**Ionisation energy as a criterion for choosing among films that contain arsenic**

The question considered here is which of 11 films that contain arsenic has an ionisation energy of 5.62 eV, within 0.06 eV. The ionisation energy is calculated for one candidate at a time with PBEsol in VASP. Before these calculations, the structures were relaxed with a different method, PBE. Listed below is the band gap of each candidate, as found in earlier calculations.

| candidate | crystal structure | film | band gap (eV) |
|---|---|---|---|
| TlAs(110) | – | 9 Å, As at the surface | 0.26 |
| Ga3AlAs4(010) | Cm | 10.2 Å | 1.22 |
| In2BAs3(11-20) | P3m1 | 8.1 Å | 0.58 |
| Na3AsS4(001) | P-42_1c | 10.8 Å | 1.79 |
| As2Te3(100) | C2/m | 20.9 Å | 0.48 |
| NaMgAs(001) | P4/nmm | 7.2 Å | 1.05 |
| GaIn2As2P(11-20) | P3m1 | 4.2 Å | 1.62 |
| GaIn2SbAs2(100) | Imm2 | 8.8 Å | 0.83 |
| GaInAs2(11-20) | R3m | 8.4 Å | 0.90 |
| Li3As(11-20) | P6/mmm | 9.0 Å | 1.10 |
| In4SbAsP2(010) | Cm | 10.9 Å | 0.68 |

The choice follows a trend seen in earlier results for films that contain arsenic, in which a larger band gap mostly goes with a higher ionisation energy. The first calculation concerns Li3As(11-20), and the result is 4.07 eV. A larger band gap is called for, as the last value was too low. For Na3AsS4(001), with a band gap of 1.79 eV, the calculation gives 5.97 eV. On a linear estimate from the two most recent results, the target corresponds to a band gap near 1.66 eV. The closest remaining candidate is GaIn2As2P(11-20), at 1.62 eV. Its result is 5.31 eV. The search ends without a match. From the results so far and the rule that guided the search, the wanted crystal should have a band gap between 1.62 eV and 1.79 eV. None of the untried candidates falls in that range. The closest result was that of GaIn2As2P(11-20), at 5.31 eV.